Finding a crystal with a wanted minimum direct gap among crystals that contain sulfur

The question here is which of 10 crystals that contain sulfur has a minimum direct gap of 2.099 eV, within 0.100 eV. The minimum direct gap is calculated one candidate at a time with HSEsol in the unnamed plane-wave code. A separate method, r2SCAN, was used to relax the crystal structures before these calculations were made.

Before the search starts, the mean atomic mass of each candidate is known. The values are given below.

```
candidate	structure	mean atomic mass (u)
Ca2MgS3	Cc	33
Cd3SeS2	P-3m1	80
Cu2GeTeS2	Imm2	65
Hf4TeSe2S5	Cm	97
CsAgMoS4	F-43m	66
CsCuMoS4	F-43m	60
Zn3TeS2	P3m1	65
MgCu2SnS4	I-4	50
Mg2Zn2CdS5	Imm2	45
Cd3TeS2	P3m1	88
```

For crystals that contain sulfur, previous calculations suggest that a higher mean atomic mass usually goes together with a smaller value of the minimum direct gap. The search made use of this trend.

The search starts with Zn3TeS2, which gives 1.145 eV. The value is too low. The next choice is therefore MgCu2SnS4, which has a lower mean atomic mass of 50 u, and its result is 1.436 eV. This is too low, so the next candidate has a lower mean atomic mass: Mg2Zn2CdS5, with 45 u. It gives 3.098 eV. Taking the results so far together with the rule that guided the search, the crystal we were looking for should have a mean atomic mass between 45 u and 50 u. None of the remaining candidates falls in that range, so the search ends here without a match. The closest result was that of MgCu2SnS4, at 1.436 eV.